For TaV2 (cubic Laves), we search for the pressure that gives a volume per atom of 14.241 Å³ within 0.020 Å³, using PBEsol in ABINIT. For this question, the data set offers runs at 0, 2, 4 and 6 GPa and nowhere else.

The search begins at 0 GPa, which gives 14.616 Å³. Because the value is too high and pressure lowers the volume per atom, the search chooses 4 GPa next. That run returns 14.351 Å³.

The last two runs, joined by a straight line, point to about 5.7 GPa. The closest available setting, 6 GPa, gives 14.227 Å³. The result is close enough to the target, and no further run is needed.